Let's find which pressure brings the Debye temperature of NaAlSi (P4/nmm) to 449.9 K, within 3.0 K. The calculations use PET-OMAD-S in UPET. The set of possible runs is limited to 0, 2, 4 and 6 GPa.

So first we try 4 GPa. That gives 433.6 K. The result is too low. To find out which direction helps, we make a second run at 2 GPa, which comes out at 413.9 K. A linear estimate from the last two points puts the target near 5.7 GPa. So we go to 6 GPa, the closest available setting, and get 449.4 K. That meets the target of 449.9 K within the tolerance. The search took three runs in total.